# Finding the strain along [0001] under uniaxial stress that gives AlGa6As5P2 (R3m) the wanted volume per atom

We want to find the strain along [0001] under uniaxial stress that brings the volume per atom of AlGa6As5P2 (R3m) to 22.964 Å³, within 0.020 Å³. The volume per atom is calculated with SevenNet-0, using SevenNet. Calculations can be run only at the following settings: -2, -1, 0, +1 and +2 %.

Starting at 0 %, the calculation gives 22.861 Å³. The value so far is too low. Since stretching a crystal usually gives it more volume, the next run moves to +2 %, which gives 23.073 Å³. A straight line through the last two runs reaches the target at about +1.0 %. The nearest available setting is +1 %, which gives 22.966 Å³. That is within the accepted range of the target, so the search finishes here.